We searched for the biaxial strain in the (111) plane that brings the band gap of LiZnP (half-Heusler) to 1.09 eV within 0.01 eV, using LDA in ABINIT. Structures were relaxed beforehand with r2SCAN. The possible settings are -3, -2, -1 and 0 %, and no others.

A first calculation at 0 % yields 1.18 eV. Since the first run was already at an end of the range and came out too high, all remaining settings lie on one side. -2 % is next and gives 1.07 eV. With the target between the values at -2 % and 0 %, a run at -1 % follows, giving 1.13 eV. The target of 1.09 eV falls between the results for -2 % and -1 %, two adjacent settings, and neither result is within tolerance. So no setting fits. The closest is -2 % (1.07 eV), and a straight line between the two meets the target at roughly -1.7 %.

Every run, listed in the order it was made:

| strain (%) | band gap (eV) |
|---|---|
| 0 | 1.18 |
| -2 | 1.07 |
| -1 | 1.13 |